# Screening crystals of space group Fm-3m by Debye temperature

Among 8 crystals of space group Fm-3m, I looked for one with a Debye temperature of 336.67 K, within 8.00 K. I calculated the Debye temperature with GFN1-xTB in tblite 0.8.0, one candidate at a time.

From earlier calculations I already have the mean nearest-neighbour distance of every candidate. They are listed here:

| candidate | mean nearest-neighbour distance (Å) |
|---|---|
| Ir7W | 2.78 |
| TiRh7 | 2.72 |
| TiIr7 | 2.77 |
| Rh7Sn | 2.70 |
| Pt7Sn | 2.87 |
| Ir7Sb | 2.72 |
| Rh7W | 2.73 |
| AlPd7 | 2.79 |

Among crystals of space group Fm-3m, the earlier calculations mostly pair a larger mean nearest-neighbour distance with a lower Debye temperature. I applied this rule only to crystals of space group Fm-3m when choosing the next candidate. The first candidate was TiIr7. Its Debye temperature came out as 351.11 K. That is too high, so I moved to a crystal with a larger mean nearest-neighbour distance: Ir7W, at 2.78 Å. It gave 330.54 K. The value is close enough to 336.67 K, so this crystal is the one I wanted, found after two runs.